**Finding the pressure at which HfSi3C4 (P3m1) reaches a target mean nearest-neighbour distance**

At which pressure does the mean nearest-neighbour distance of HfSi3C4 (P3m1) reach 1.9203 Å, within 0.0009 Å? We answer this with PBE calculations in Quantum ESPRESSO. The choice is limited to 0, 1.5, 3 and 6 GPa. A run at a setting in between is not possible.

The first setting is 0 GPa. It gives 1.9293 Å.

The last run gives a value that is too high. The next setting follows from the fact that pressure usually brings the atoms closer together. It is 3 GPa, and it gives 1.9200 Å.

It is within the tolerance. So two runs were enough to reach the target.